## Strain along [100] under uniaxial stress required for a target volume per atom of Y6ScInN8 (C2/m)

The strain along [100] under uniaxial stress is sought at which Y6ScInN8 (C2/m) has a volume per atom of 14.338 Å³ within 0.020 Å³. Each run is a SevenNet-0 calculation in SevenNet. Settings other than 0, +1.5, +3 and +4.5 % are not available.

The search begins at 0 %, giving 14.239 Å³.

The current value is too low. It is known that stretching a crystal usually gives it more volume, so the search moves to +3 % and obtains 14.446 Å³.

A linear estimate from the last two runs puts the target near +1.4 %. The closest setting available is +1.5 %, which gives 14.341 Å³.

The result is within the tolerance, so the search stops here, after three runs.